For HfCo2 (cubic Laves) I look for the pressure that brings the mean nearest-neighbour distance to 2.494 Å within 0.002 Å. The runs are LDA calculations done in VASP. I can only run calculations at the following settings: 0, 3, 6, 9 and 12 GPa.

I start at 0 GPa and obtain 2.504 Å. The value so far is too high. Since pressure usually brings the atoms closer together, I move to 6 GPa, which gives 2.484 Å.

From the last two runs, a straight line points to about 3.0 GPa. At 3 GPa, the nearest available setting, the result is 2.494 Å. The result falls inside the tolerance, and I stop the search at this point.